# Screening crystals that contain yttrium for a target effective electron mass

This search covers 14 crystals that contain yttrium and targets an effective electron mass of 0.46 mₑ within 0.04 mₑ. The effective electron mass is calculated for each candidate in turn, with r2SCAN in VASP. Structural relaxation was done separately, with PBEsol. Earlier calculations provide the following minimum direct gaps for the candidates.

| candidate | minimum direct gap (eV) |
|---|---|
| YTaO4 (P2_1) | 3.8 |
| Y3Sn6N11 (P4bm) | 1.3 |
| Li4YTaO6 (C2) | 4.5 |
| La4Y2O9 (C2/m) | 4.4 |
| LaYSc2O6 (P4/mmm) | 3.0 |
| Y5InN6 (P2/m) | 1.1 |
| Y2SiGeO7 (C2/m) | 5.1 |
| Lu2YBiO6 (P4/mmm) | 0.7 |
| LaY3O6 (R3) | 5.1 |
| YScAl2N4 (P4/mmm) | 0.9 |
| Y2GaBN4 (Pm) | 2.3 |
| YSc2InN4 (R3m) | 2.0 |
| YSc2In2N5 (R3m) | 2.1 |
| YSc3Ga3N7 (R3m) | 1.7 |

In earlier results for crystals that contain yttrium, candidates with a larger minimum direct gap were mostly those with a larger effective electron mass. This informs which one we try next.

The first candidate is La4Y2O9, with an effective electron mass of 1.22 mₑ. The value is above the target. The next candidate should have a smaller minimum direct gap. YScAl2N4 has 0.9 eV, and it gives 0.34 mₑ. Drawing a straight line through the latest two results gives a minimum direct gap of about 1.4 eV. We calculate Y3Sn6N11 (1.3 eV) and obtain 0.23 mₑ. The result for Y3Sn6N11 breaks the rule of thumb, a reminder that the minimum direct gap is not the only factor. The search continues. Since the value falls short, we try Y2GaBN4, whose minimum direct gap is larger at 2.3 eV. It gives 0.92 mₑ. A straight line through the last two results puts the target at a minimum direct gap of about 1.6 eV. The closest remaining candidate is YSc3Ga3N7 (1.7 eV), which gives 0.41 mₑ. The last two results point, on a straight line, to a minimum direct gap of about 1.8 eV. The nearest remaining crystal is YSc2InN4, with 2.0 eV, giving 0.43 mₑ. This crystal is the one we were looking for, and the search ends here after six runs.